Among 9 crystals of four elements, the aim is a bulk modulus of 220 GPa (tolerance 7 GPa). Candidates are calculated one by one using r2SCAN in VASP.

The table lists the formation energy for every candidate, taken from previous calculations.

| candidate | formation energy (eV/atom) |
|---|---|
| Mg2SiPbP4 (I-4) | -0.3676 |
| Mg4SiSnO8 (F-43m) | -2.7690 |
| Al2In2BiAs3 (Pm) | -0.3465 |
| ThLaRu6B4 (P6/mmm) | -0.5016 |
| YScInN3 (P3m1) | -1.3631 |
| In2CdSiAs4 (I-42m) | -0.2944 |
| Rb2TaNbO6 (Fm-3m) | -2.7925 |
| ScAlGa2O6 (R3) | -2.8218 |
| CsMg4As2P (P4/mmm) | -0.8256 |

For crystals of four elements, a lower bulk modulus has mostly been found together with a higher formation energy, and the selection relies on this.

We start with In2CdSiAs4, which gives 63 GPa. The value is too low. Next comes Mg4SiSnO8, with a lower formation energy of -2.7690 eV/atom, giving 169 GPa. The result falls short of the target. We turn to ScAlGa2O6, whose formation energy is lower at -2.8218 eV/atom, and obtain 221 GPa. This is the crystal sought, and the search ends after three runs.